At what biaxial strain in the (110) plane does the mean nearest-neighbour distance of Cu3N (ReO3 type) reach 1.890 Å, within 0.001 Å? Calculations with r2SCAN in VASP 6.6.1 were used to find out. Calculations are available only at the following settings: -1.6, -0.8, 0, +0.8 and +1.6 %.

At 0 %, the starting point, the result is 1.897 Å. The value so far is too high. Since stretching a crystal usually moves its atoms apart, the next setting to try is −1.6 %, which gives 1.883 Å. A straight line through the last two runs reaches the target at about −0.80 %. The nearest available setting is −0.8 %, which gives 1.890 Å. That meets the target within the tolerance, which ends the search after three runs.

The table below lists every run described above, in the order in which they were made.

```
strain (%)  mean nearest-neighbour distance (Å)
0                                         1.897
−1.6                                      1.883
−0.8                                      1.890
```